Among 13 crystals of space group Pmmm that contain platinum, find one with a density of 14.446 g/cm³ to within 0.300 g/cm³. Each candidate needs its own r2SCAN calculation in GPAW.

The mean atomic mass of each candidate is known in advance. Here it is.

```
candidate	mean atomic mass (u)
NiPtRu2	114.0
NiPtIr2	159.6
TiPtSi2	74.8
AlCuAgPt	98.4
FeCoPdPt	104.1
Hf2GaPt	155.4
AlNiAgPt	97.2
CoPdPtW	136.1
Al4NiCu2Pt	61.1
Hf4AlGaPt2	150.1
Hf2AlPt	144.8
Mg3PtTe2Se2	85.1
AlAgPtRh	108.2
```

Earlier work on crystals of space group Pmmm that contain platinum helps here. In those crystals, the density mostly rises as the mean atomic mass rises. So we pick candidates accordingly.

1. Our first choice is Hf4AlGaPt2. The calculation gives 13.755 g/cm³.
2. A higher mean atomic mass should bring the value up. So we try Hf2GaPt, at 155.4 u. The result is 14.310 g/cm³.

So this crystal is the one sought. We stop here.